# The volume per atom of InCuW2O8 (C2/c) as a function of biaxial strain in the (001) plane

At which biaxial strain in the (001) plane does the volume per atom of InCuW2O8 (C2/c) come to 11.629 Å³, within 0.010 Å³? We answer this with PET-OMAD-S calculations in UPET 0.3.1. Runs are available at -1, -0.5, 0, +0.5 and +1 % and at no other setting.

The first run, at 0 %, gives 11.531 Å³. With the value too low, the study turns to the side that the physics favours, because stretching a crystal usually gives it more volume. It runs +0.5 % and obtains 11.598 Å³.

The change points the right way but falls short. We go on to +1 % and obtain 11.668 Å³. No available setting meets the tolerance. The neighbouring settings +0.5 % and +1 % bracket the target of 11.629 Å³, yet both miss it. Of the two, +0.5 % comes closest at 11.598 Å³. Linear interpolation places the target at about +0.72 %.